For BaSrZrHfO6 (Pmmm), we search for the pressure at which the volume per atom equals 13.999 Å³ within 0.040 Å³. All runs use PBEsol in VASP 6.6.1. Only 0, 2.5, 5, 7.5 and 10 GPa are available as settings for the runs.

A first run at 0 GPa returns 14.229 Å³. The current result is too high. We use the fact that pressure lowers the volume per atom and choose 5 GPa as the next setting. This run gives 13.840 Å³. A linear estimate puts the target at about 3.0 GPa. The closest available setting is 2.5 GPa, which yields 14.027 Å³. We accept this result, since it falls within the tolerance around the target 13.999 Å³. The search ends after three runs.